# Selection by change in volume per atom within a set of point defects in crystals that contain oxygen

The goal is to find, among 11 point defects in crystals that contain oxygen, a crystal with a change in volume per atom of 7.687 %. A deviation of 0.500 % is accepted. The change in volume per atom of each candidate is computed separately with LDA in CP2K 2026.2. Earlier calculations provide one distance to the site's neighbours per candidate. The table lists these values.

| candidate | crystal structure | defect | mean distance to neighbours (Å) |
|---|---|---|---|
| SiO2 | P4_2/mnm | F-doped, cell of 24 atoms | 1.950 |
| MgZn5O6 | R3 | 16.7% Cl | 2.417 |
| CaGe2O5 | P-1 | 10% Se | 2.348 |
| ZnSnO3 | R3c | Ga-doped, cell of 40 atoms | 2.013 |
| ZnSn3O4 | I4mm | 8.33% Sb | 2.126 |
| CsSbO3 | cubic perovskite | 25% Sn | 2.116 |
| Mg6ZnCdO8 | P2/m | 6.25% F | 2.236 |
| ZnO | zinc blende | 12.5% Pb | 2.222 |
| Ga2O3 | R-3c | Sn-doped, cell of 40 atoms | 2.073 |
| Al2O3 | R-3c | 16.7% Br | 2.687 |
| Al4CO4 | Cmc2_1 | 12.5% Pb | 2.248 |

Earlier results indicate a rule for point defects in crystals that contain oxygen. Those with a larger distance to the site's neighbours mostly show a larger change in volume per atom. The search relies on this rule. The search begins with F-doped SiO2, which gives a change in volume per atom of 4.421 %. This is too low. A crystal with a larger distance to the site's neighbours is next: Sn-doped Ga2O3, with 2.073 Å. It gives 2.933 %. Sn-doped Ga2O3 does not follow the rule of thumb. Its result lies further from the target, so other factors besides distance to the site's neighbours matter. To bring the result up, ZnO with 12.5% Pb is calculated next, with a larger distance to the site's neighbours of 2.222 Å. It gives 7.757 %. This matches the target of 7.687 % within the tolerance. It is the crystal that was sought.